Selection among crystals of space group Imm2 by effective hole mass

Which of 8 crystals of space group Imm2 has an effective hole mass of 0.144 mₑ, within 0.020 mₑ? The effective hole mass is calculated with TPSS in VASP, one candidate at a time.

Values of band gap, known from earlier calculations, are as follows for each candidate.

| candidate | band gap (eV) |
|---|---|
| Al3P2N | 0.428 |
| Mg3Te2Se | 2.333 |
| Zn3Te2Se | 1.233 |
| Al3AsP2 | 1.544 |
| Cd3Te2Se | 0.668 |
| Al3As2P | 1.513 |
| SiGe2SnO8 | 1.628 |
| Ga3As2P | 0.860 |

The choice is guided by a trend seen in earlier results for crystals of space group Imm2: where the band gap is larger, the effective hole mass is mostly larger.

The calculation for Zn3Te2Se, the first candidate, gives an effective hole mass of 0.219 mₑ. Since the value exceeds the target, we turn to a crystal with a smaller band gap, Ga3As2P (0.860 eV). Its result is 0.132 mₑ. This crystal is the one sought, and the search ends.